### How the density of AlInO3 (P6_3/mmc) depends on biaxial strain in the (0001) plane

At what biaxial strain in the (0001) plane does the density of AlInO3 (P6_3/mmc) come to 5.809 g/cm³, to within 0.010 g/cm³? I looked for it with PBEsol, run in the unnamed code. The settings available to me are -2, -1, 0, +1 and +2 %, and nothing in between.

The first run, at 0 %, gives 5.777 g/cm³.

Right now the value is too low. Since stretching a crystal usually lowers its density, I moved to -2 %. The value there is 5.914 g/cm³.

The results at -2 % and 0 % bracket the target. The next run was at -1 %, in between, and gives 5.843 g/cm³.

I ran out of settings to try. The target of 5.809 g/cm³ is bracketed by -1 % and 0 %, which sit next to each other. Neither result is close enough. The best available is 0 %, at 5.777 g/cm³. Drawing a straight line between the two results, the target would fall at about -0.5 %.